Target density among crystals that contain silicon

Here I try to find, out of 14 crystals that contain silicon, one whose density is 4.759 g/cm³ within 0.200 g/cm³. Each candidate is calculated separately with SevenNet-l3i5 in SevenNet 0.13.0.

For all candidates, the mean atomic mass is known in advance:

| candidate | mean atomic mass (u) |
|---|---|
| HfSi4GeN8 (Pm) | 34 |
| Si5Ge6Sn (C2) | 58 |
| Ni3PdSi3Ge (Pm) | 55 |
| LuNbSi2O8 (I-4m2) | 38 |
| Zr2V2SiGe (P4mm) | 64 |
| NiPdSi (half-Heusler) | 64 |
| SnGeSiC (R3m) | 58 |
| CdSiSb2 (I-42d) | 96 |
| Ag2SiO3 (Cmcm) | 49 |
| PdSi (Pnma) | 67 |
| CoNi2IrSi8 (P2/m) | 49 |
| CeIr2Si2 (I4/mmm) | 116 |
| Nb2V2SiGe (P4mm) | 65 |
| HfNbCo4Mo2Si4 (Pm) | 68 |

Earlier results for crystals that contain silicon show that those with a higher mean atomic mass mostly have a higher density. I used this to choose among the candidates.

My first calculation is for Zr2V2SiGe and gives 6.346 g/cm³. To bring the value down, I pick Ag2SiO3, with a lower mean atomic mass (49 u), and get 5.221 g/cm³. A linear estimate gives a mean atomic mass of about 43 u. The nearest remaining candidate is LuNbSi2O8 with 38 u, and its result is 5.634 g/cm³. The result for LuNbSi2O8 moved away from the target, against the rule of thumb, so the mean atomic mass is not all that counts. I continue the search. To bring the value down, I pick HfSi4GeN8, with a lower mean atomic mass (34 u), and get 4.708 g/cm³. This crystal meets the target of 4.759 g/cm³, which ends the search.